# Finding the biaxial strain in the (001) plane that gives La2CoCuSb4 (P-4m2) the right strain normal to the plane

At what biaxial strain in the (001) plane does La2CoCuSb4 (P-4m2) arrive at a strain normal to the plane of -1.3 %, give or take 0.2 %? The search below answers this with PBEsol calculations in VASP. Runs are available at -1.5, -0.75, +0.75 and +1.5 % and at no other settings.

To begin with, a run at -1.5 % gives 2.0 %.

So far the result is too high. Physics offers a guide here: a crystal that is stretched in a plane usually gets thinner across it. Following that hint, the next run uses -0.75 % and yields 0.8 %.

Fitting a straight line to the last two points puts the target near +0.56 %. At +0.75 %, the nearest setting available, the result is -0.7 %.

A linear estimate from the last two runs points to roughly +1.35 %, so the next run uses the nearest available setting, +1.5 %, and yields -1.4 %.

This is within the tolerance of the target value, so no further runs are needed.

Here is the full set of runs, in the order in which they were performed.

| strain (%) | normal strain (%) |
|---|---|
| -1.5 | 2.0 |
| -0.75 | 0.8 |
| 0.75 | -0.7 |
| 1.5 | -1.4 |